# Screening crystals that contain arsenic for a given density

Using PET-OMat-S in UPET, calculate the density of 12 crystals that contain arsenic one by one until one comes to 6.346 g/cm³ within 0.100 g/cm³. Before starting, the mean atomic mass of each crystal is available, as follows.

| candidate | mean atomic mass (u) |
|---|---|
| Si3As4 (P-43m) | 55 |
| AlGa2InBi3As (Cm) | 123 |
| Cd3BiAs2P (P-6m2) | 104 |
| AlIn5Sb3As3 (P3m1) | 99 |
| Ga3In2As5 (C2) | 81 |
| AlIn2SbAs2 (Imm2) | 88 |
| LaPd2As2 (I4/mmm) | 100 |
| Al3GaAs2N2 (P-4m2) | 41 |
| Ga3Sb2As (P-4m2) | 88 |
| Al5As3P2 (Cm) | 42 |
| In2CdSnAs2P2 (Fmm2) | 84 |
| Na6AsPO8 (P23) | 23 |

Within crystals that contain arsenic, earlier results suggest that a higher mean atomic mass mostly means a higher density. Candidates picked with that in mind.

First candidate: In2CdSnAs2P2, density 4.997 g/cm³.

Going to a higher mean atomic mass because the value is too low: Cd3BiAs2P, mean atomic mass 104 u, result 5.512 g/cm³.

That is below the target. Moved to a higher mean atomic mass with AlGa2InBi3As, at 123 u. Result: 6.284 g/cm³.

Match found: this is the crystal that was looked for. Search closed.